The question here is which of 12 crystals that contain germanium has a minimum direct gap of 1.867 eV, within 0.300 eV. I calculated the minimum direct gap for one candidate at a time with GLLB-SC in GPAW 26.7.0. Before these calculations, I relaxed the crystal structures with PBEsol.

The search draws on the known mean atomic mass of each candidate, given in this table.

```json
[
  {"candidate": "Zr3GeO8", "structure": "I-42m", "mean atomic mass (u)": 39.5},
  {"candidate": "SiGe", "structure": "I-4m2", "mean atomic mass (u)": 50.4},
  {"candidate": "TiGeO4", "structure": "P6_3", "mean atomic mass (u)": 30.7},
  {"candidate": "Ge2CN4", "structure": "Aea2", "mean atomic mass (u)": 30.5},
  {"candidate": "Si2GeN4", "structure": "Pm", "mean atomic mass (u)": 26.4},
  {"candidate": "HfSi2GePb2N8", "structure": "Cm", "mean atomic mass (u)": 59.6},
  {"candidate": "Sr2Ca2SiGe", "structure": "Pmn2_1", "mean atomic mass (u)": 59.4},
  {"candidate": "K2GeAs2", "structure": "Ibam", "mean atomic mass (u)": 60.1},
  {"candidate": "LiTaGeO5", "structure": "C2/c", "mean atomic mass (u)": 42.6},
  {"candidate": "GeS", "structure": "R3m", "mean atomic mass (u)": 52.3},
  {"candidate": "Si2GeN4", "structure": "Imma", "mean atomic mass (u)": 26.4},
  {"candidate": "Hf3Ge3N8", "structure": "P-6", "mean atomic mass (u)": 61.8}
]
```

Earlier results for crystals that contain germanium show that those with a higher mean atomic mass mostly have a smaller minimum direct gap, and I used this to guide the choice. A first calculation for Zr3GeO8 gave 7.206 eV. With the result too high, a higher mean atomic mass was called for, and K2GeAs2 (60.1 u) came next, giving 2.054 eV. This crystal is the one that was sought, and the search ended after two runs.